Picking a crystal with a given Debye temperature from crystals of space group C2/m that contain oxygen

Which of these 10 crystals of space group C2/m that contain oxygen reaches a Debye temperature of 854.6 K (within 10.0 K)? We check one candidate after another with PBEsol calculations in Quantum ESPRESSO.

We already have the mean atomic mass for each candidate, so we list it here:

```
candidate   mean atomic mass (u)
Na2GaCoO4                     30
MgSiO3                        20
InCu3Rh2O6                    51
MgAs2O6                       30
NaLiAl2O4                     18
Na2LiRh3O6                    38
TiO2                          27
Al2InCu3O6                    38
La4SeSO4                      73
In2Si2O7                      36
```

The choice is guided by a trend seen in earlier results for crystals of space group C2/m that contain oxygen: the ones with a higher mean atomic mass mostly have a lower Debye temperature.

The first candidate is Na2GaCoO4, and its Debye temperature comes out as 641.1 K.

The result is below the target, so we move to a lower mean atomic mass and try NaLiAl2O4, at 18 u. It gives 861.1 K.

This is close enough to the target of 854.6 K, so the search ends with this crystal after two runs.